Finding the share of Zn replaced by Cd that gives Mg4Zn3O7 (C2/m) a chosen lattice parameter a

Runs with PBE in the unnamed code are used to find the share of Zn replaced by Cd that brings the lattice parameter a of Mg4Zn3O7 (C2/m) to 10.02 Å, within 0.02 Å. The choice is limited to 0, 33.3, 66.7 and 100 %, since runs are possible only there.

Starting at 33.3 %, the value is 9.83 Å. This is too low, and one run does not show which way to go, so a second run follows at 0 %. It gives 9.61 Å.

By a straight line through the last two points the target lies at about 62 %. The run at 66.7 %, nearest to it, gives 10.03 Å. That lies close enough to the target of 10.02 Å, and the search stops here.